# Which biaxial strain in the (0001) plane gives InN (wurtzite) the density we want?

The task is to find the biaxial strain in the (0001) plane at which InN (wurtzite) has a density of 6.578 g/cm³, within 0.006 g/cm³. I use MACE-MPA-0 in MACE for the calculations. Keep in mind that the calculations cover just 0, +0.5, +1 and +1.5 %. Values in between were not computed.

My first run, at 0 %, gives 6.615 g/cm³. With the value too high, I look at what we know: stretching a crystal usually lowers its density. This points me to +1 %, and that run gives 6.533 g/cm³. Drawing a straight line through the last two results, I expect the target near +0.45 %. I run the closest available setting, +0.5 %, and get 6.574 g/cm³. That is within the tolerance, which ends the search.